Screening crystals that contain tantalum for a target mean nearest-neighbour distance

We sought which of 12 crystals that contain tantalum has a mean nearest-neighbour distance of 2.5071 Å, within 0.0300 Å, calculating the mean nearest-neighbour distance one candidate at a time with r2SCAN in the unnamed code.

The previously known mean atomic masses of the candidates are collected in the following table.

```
candidate        structure  mean atomic mass (u)
Ta2Mo3                R-3m                   130
Ba2Sr3Ta2Nb2O15       P3m1                    55
TiTaAl5Mo           P4/mmm                    57
Ta5V                  Cmmm                   159
ZrTa2NbSi2            Fmm2                   100
Ta2VMoO8                Cm                    53
Ta2NbN3              P-6m2                    83
TaNbPd2               Pmma                   122
TaSi             rock salt                   105
Ta2NbN3                P-6                    83
TaNbC2                Imma                    74
TaCoCu                Imma                   101
```

In earlier results for crystals that contain tantalum, crystals with a higher mean atomic mass mostly had a larger mean nearest-neighbour distance as well, which guides the selection here.

The search starts with Ta2NbN3 (P-6), which yields a mean nearest-neighbour distance of 2.0787 Å.

The value lies below the target, and the next candidate, Ta2Mo3, has a higher mean atomic mass of 130 u. It yields 2.7379 Å.

A linear estimate from the last two results places the target near a mean atomic mass of 114 u. The closest remaining candidate is TaNbPd2, with 122 u. It gives 2.6962 Å.

Being too high, this led us to a candidate with a lower mean atomic mass, namely TaCoCu (101 u), for which the calculation gives 2.5094 Å.

Since this lies within the tolerance, this crystal is the one that was looked for, and four runs were needed in all.